Searching among crystals of two elements for a given longitudinal speed of sound

The task: find which of 11 crystals of two elements reaches a longitudinal speed of sound of 4.8 km/s, within 0.1 km/s, calculating one candidate at a time with PET-OMat-S in UPET 0.3.1.

For each candidate, the volume per atom is known from earlier calculations:

| candidate | volume per atom (Å³) |
|---|---|
| VFe (CsCl type) | 11.915 |
| Ni2Pd (C2/c) | 12.407 |
| LaBi3 (Cu3Au type) | 31.652 |
| NiMo (P4/mmm) | 13.120 |
| Si3As4 (P6_3/m) | 25.520 |
| CuSn (NiAs type) | 19.406 |
| PtIr7 (Fmm2) | 14.711 |
| InAs (Pa-3) | 26.958 |
| PtRu4 (P-3m1) | 14.152 |
| Pt3N (P6_322) | 13.977 |
| NiS (NiAs type) | 13.329 |

The choice is guided by earlier results for crystals of two elements: where the volume per atom is larger, values of longitudinal speed of sound are mostly lower.

For Pt3N, the first candidate, the longitudinal speed of sound is 3.7 km/s. That is too low, so a crystal with a smaller volume per atom comes next: VFe, with 11.915 Å³. It gives 6.1 km/s. A straight line through the last two results puts the target at a volume per atom of about 13.032 Å³. Of the crystals left, NiMo comes nearest (13.120 Å³), and it gives 6.0 km/s. This is more than the target, which points toward a larger volume per atom. NiS, with 13.329 Å³, gives 5.2 km/s. Of all four runs, the one closest to the goal was that of NiS, at 5.2 km/s. By the results so far and the guiding rule, the crystal sought should have a volume per atom between 13.329 Å³ and 13.977 Å³, yet no candidate still untried lies there, and the search ends.